**Zn5Te4S (R3m): finding the biaxial strain in the (0001) plane that gives a chosen density**

At what biaxial strain in the (0001) plane does the density of Zn5Te4S (R3m) reach 5.336 g/cm³, within 0.010 g/cm³? Calculations with Stillinger-Weber in LAMMPS answer this question. Runs are possible at -1.2, 0, +1.2 and +2.4 % and at no other setting.

The first run, at 0 %, gives 5.441 g/cm³. The value so far is too high. It is known that stretching a crystal usually lowers its density. The next setting is therefore +1.2 %, on the side this points to. It gives 5.368 g/cm³. The last step went the right way but not far enough. The next run, further on at +2.4 %, gives 5.297 g/cm³. The search ends without a setting that meets the tolerance. The target of 5.336 g/cm³ is bracketed by the results for +1.2 % and +2.4 %, which are neighbours. Of these, +1.2 % comes closest, with 5.368 g/cm³. Between the two results, a straight line meets the target near +1.7 %.